This entry records the search for the strain along [001] under uniaxial stress at which the volume per atom of ZrHf3S8 (C2/m) reaches 21.856 Å³, within 0.020 Å³. Each run is a PBE+D3(BJ) calculation performed in VASP. Calculations are available only at the following settings: 0, +1, +2 and +3 %.

At 0 %, the initial calculation yields 21.584 Å³. So far the result is too low. It is known that stretching a crystal usually gives it more volume. The search therefore moves to +2 %, which yields 21.866 Å³. This value meets the target of 21.856 Å³ within the tolerance, which concludes the search.